Finding the pressure that gives BaSn2PbO6 (Pmm2) the lattice parameter c we want

At what pressure does the lattice parameter c of BaSn2PbO6 (Pmm2) reach 4.0736 Å, to within 0.0100 Å? In this example we answer that question with CHGNet 0.3.0 calculations in the chgnet package. Each calculation has to use one of the settings listed here: 0, 4, 8 and 16 GPa.

Our first calculation is at 0 GPa. The result is 4.1725 Å.

So far the value is too high. Since pressure usually shortens the lattice parameters, the next setting to try is 4 GPa, which gives 4.1338 Å.

The last two runs define a straight line, which crosses the target near 10.2 GPa. The closest setting on offer is 8 GPa. It gives 4.1017 Å.

The direction was right and the step too small, so we try 16 GPa next. It gives 4.0465 Å.

No setting meets the tolerance. The target of 4.0736 Å falls between the results for 8 GPa and 16 GPa, which are next to each other in the list of settings. Of these, 16 GPa comes closest, giving 4.0465 Å. Drawing a straight line between the two results suggests the target would be reached at roughly 12.1 GPa.